The question is which strain along [001] under uniaxial stress gives Li2O (antifluorite) a band gap of 8.75 eV, with a tolerance of 0.01 eV. Runs with DSH in VASP settle it. All structures enter these calculations after a prior relaxation with r2SCAN. We can run the calculation only at 0, +1.5, +3 and +4.5 %.

We begin at 0 % and obtain 8.96 eV. An extreme setting starts the search, and its result exceeds the target. This leaves candidates on one side only. Among them, +3 % comes next and gives 8.83 eV. A straight line through the two latest runs meets the target near +4.8 %. The closest setting on offer is +4.5 %. It returns 8.76 eV. Here the result reaches the target of 8.75 eV within the tolerance, and the search ends.